Suppose we need the strain normal to the plane of Co5Re3 (Pmm2) to be 1.80 %, to within 0.20 %. At which biaxial strain in the (010) plane does that happen? Calculations with PET-OMat-S in UPET can tell us. Before you choose, check which settings are available. The calculations exist only for -2.4, -1.2, +1.2 and +2.4 %.

The first calculation, at +1.2 %, gives −1.01 %. So far the value is too low. Since a crystal that is stretched in a plane usually gets thinner across it, the next setting should lie on the side this points to, so we try −1.2 %. It gives 0.90 %.

Using a straight line through the two latest results, the estimate is about −2.3 %. The closest setting we can use is −2.4 %, and it yields 1.72 %. That is within the tolerance of the target, so the search is finished.